Searching cadmium-doped crystals that contain nitrogen for a given maximum gap near the Fermi level

Among 8 cadmium-doped crystals that contain nitrogen, we look for one with a maximum gap near the Fermi level of 1.567 eV ± 0.070 eV. Candidates are calculated one by one with PBE in the unnamed plane-wave code. Table: change in volume per atom for each candidate, from earlier calculations.

```
candidate  crystal structure                                                             defect  change in volume (%)
LiSiNO                Pca2_1                                         Cd-doped, cell of 32 atoms                  5.09
Sc3In2N5                C2/m                                         Cd-doped, cell of 30 atoms                  0.33
Sc4AlInN6               C2/m                                         Cd-doped, cell of 24 atoms                  1.40
Y3In2N5                 R-3m                                         Cd-doped, cell of 30 atoms                  0.51
Sc4In3N7                C2/m                                         Cd-doped, cell of 28 atoms                  0.45
AlN              zinc blende                                         Cd-doped, cell of 54 atoms                  1.70
AlGa5N6                 P3m1                                         Cd-doped, cell of 48 atoms                  1.45
ScAlIn2N4               P2/m  Cd-doped, −1% biaxial strain in the (001) plane, cell of 32 atoms                  0.10
```

Since earlier results for cadmium-doped crystals that contain nitrogen mostly pair a larger change in volume per atom with a larger maximum gap near the Fermi level, the search is guided by the change in volume per atom.

First candidate: Cd-doped LiSiNO, with 2.973 eV. The result is above the target. A smaller change in volume per atom is needed, so Cd-doped AlGa5N6 (1.45 %) comes next and gives 1.572 eV. The search is over: this is the crystal sought. Total: two runs.